Finding the biaxial strain in the (010) plane that gives ZrTi3O8 (P2/m) a chosen density

For ZrTi3O8 (P2/m), the question is which biaxial strain in the (010) plane gives a density of 4.661 g/cm³, with a tolerance of 0.008 g/cm³. The runs use SevenNet-l3i5+D3(BJ) in SevenNet 0.13.0. Calculations are available only at -3, -2, -1 and 0 %.

The first run, at 0 %, gives 4.502 g/cm³. So far the value is too low. It is known that stretching a crystal usually lowers its density, and this points to −2 % as the next setting. The calculation there gives 4.610 g/cm³.

On a straight line through the last two runs, the target falls at roughly −2.9 %. The next run is therefore at −3 %, which gives 4.665 g/cm³. Since the value is now within the tolerance, no further runs are needed. The search took three runs in all.